**Share of Ga replaced by Al as a control parameter for the volume per atom of InGaZnO4 (R3m)**

The question is at which share of Ga replaced by Al the volume per atom of InGaZnO4 (R3m) reaches 12.22 Å³, within 0.03 Å³. We answer it with MACE-MPA-0 calculations in MACE. Each run must use one of the settings 0, 33.3, 66.7 and 100 %. Other settings are not available.

The first run, at 100 %, gives 11.63 Å³. The first run used a setting at one end of the available range, and its result came out too low. Only settings on one side are left to try, so the next run uses 66.7 %. It gives 11.82 Å³. The direction was right, but the step was too short. The next run is at 0 %, further on. It gives 12.21 Å³. That is close enough to the target, and no further run is needed.